Finding a crystal with a wanted work function among films with (100) faces that contain tin

Using PBE in VASP 6.6.1, we will calculate the work function of 10 films with (100) faces that contain tin one by one until we find one at 4.546 eV, allowing a deviation of 0.020 eV.

Before we start, let's look at the mean nearest-neighbour distance of each candidate, as found in earlier calculations.

```
candidate        crystal structure                     film  mean nearest-neighbour distance (Å)
NiCuAgSn(100)               Pmn2_1                    4.5 Å                                2.630
Mg2SiSnN4(100)                 I-4                   11.8 Å                                1.877
Ni2CuSn(100)                  Ama2                    4.3 Å                                2.520
CaSn(100)                     Cmcm                    4.8 Å                                3.028
NiCu2Sn(100)                  Ama2                    6.5 Å                                2.605
GeSn(100)                        –  11 Å, Sn at the surface                                2.755
Cu2AuPdSn2(100)               I4mm                    8.0 Å                                2.655
Sn4PbSe5(100)               I4/mmm                    6.5 Å                                2.856
SnBi(100)                        –   9 Å, Sn at the surface                                3.121
Ag3Sn(100)                    Pmmn                   12.2 Å                                2.982
```

Earlier results for films with (100) faces that contain tin show that those with a larger mean nearest-neighbour distance mostly have a smaller work function. We can use this to guide the choice.

1. The first candidate is Sn4PbSe5(100), and its work function comes out as 4.287 eV.
2. Because the result is too low, we choose Cu2AuPdSn2(100), whose mean nearest-neighbour distance of 2.655 Å is smaller. Its result is 4.506 eV.
3. Using a straight line through the two latest results, the estimate is a mean nearest-neighbour distance of about 2.618 Å. Of the candidates left, NiCuAgSn(100) (2.630 Å) is closest, and its result is 4.272 eV.
4. The result for NiCuAgSn(100) moved away from the target, against the rule of thumb. So mean nearest-neighbour distance is not all that counts, and the search continues. Because the result is too low, we choose NiCu2Sn(100), whose mean nearest-neighbour distance of 2.605 Å is smaller. Its result is 4.536 eV.

That value is close enough to the target of 4.546 eV, and this crystal is the one the search was after. It took four runs.